Out of 11 crystals that contain vanadium, we look for a crystal whose maximum zone-centre phonon frequency without LO shift comes to 340.16 cm⁻¹, allowing 20.00 cm⁻¹. Its maximum zone-centre phonon frequency without LO shift is computed candidate by candidate with PET-OMat-S in UPET. Each candidate's mean nearest-neighbour distance is available from earlier calculations, and the table that follows sets these values side by side.

| candidate | structure | mean nearest-neighbour distance (Å) |
|---|---|---|
| VCoSi4 | R-3m | 2.3519 |
| V2CoRuO6 | R3 | 2.0053 |
| TiV2WO8 | C2/m | 1.9582 |
| VCoSi | half-Heusler | 2.3471 |
| NbVAg2O6 | R3 | 1.9455 |
| NbV2Al | Ama2 | 2.5120 |
| VMoP2 | P3m1 | 2.4112 |
| NaVP2S7 | C2 | 2.1672 |
| Nb3VC2N2 | Cm | 2.1674 |
| Mg2ScVO6 | Cc | 1.9121 |
| VCo4Ni3Si4 | Pm | 2.3271 |

The choice of candidates is guided by what earlier results show for crystals that contain vanadium, namely that those with a larger mean nearest-neighbour distance mostly have a lower maximum zone-centre phonon frequency without LO shift.

1. The first candidate is VCo4Ni3Si4, and its maximum zone-centre phonon frequency without LO shift comes out as 427.97 cm⁻¹.
2. Being above the target, the result points toward a larger mean nearest-neighbour distance, so we calculate VMoP2 (2.4112 Å) and find 450.15 cm⁻¹.
3. The calculation for VMoP2 goes against the rule of thumb, since the result moved away from the target. Other factors besides the mean nearest-neighbour distance matter, but we continue the search. Since the value lies above the target, we turn to a crystal with a larger mean nearest-neighbour distance, namely NbV2Al with 2.5120 Å, and obtain 330.94 cm⁻¹.

This is within the tolerance around the target of 340.16 cm⁻¹, so the crystal sought has been found.